Here we search for the pressure that gives In3Ni2Au (Cccm) a lattice parameter a of 5.3512 Å, within 0.0080 Å, using PBE in SIESTA. The choice is limited to 0, 2.5, 5 and 7.5 GPa, the only settings at which runs can be made.

At 0 GPa, the first result is 5.3741 Å.

The current value is too high. Since pressure usually shortens the lattice parameters, we choose 2.5 GPa, and the result is 5.3355 Å. Neither 0 GPa nor 2.5 GPa lands within the tolerance, although their results lie on either side of 5.3512 Å. Of the two, 2.5 GPa comes closest, with 5.3355 Å. Linear interpolation suggests the target would be met at about 1.5 GPa.